**Tuning the band gap of GaIn5P6 (P3m1) by biaxial strain in the (0001) plane**

Task: find the biaxial strain in the (0001) plane at which GaIn5P6 (P3m1) has a band gap of 0.33 eV (tolerance 0.01 eV). Calculations are run with WC in GPAW. Geometries: relaxed earlier with r2SCAN. Calculations can be carried out at -2, -1, 0, +1 and +2 % and at no other settings.

The first run is made at -1 %. Result: 0.44 eV. Above target. To learn the direction, 0 % is tried next: 0.39 eV. A straight line through the last two runs reaches the target at about +1.2 %. The nearest available setting, +1 %, gives 0.33 eV. The value is within the tolerance, and the search was stopped here, after three runs.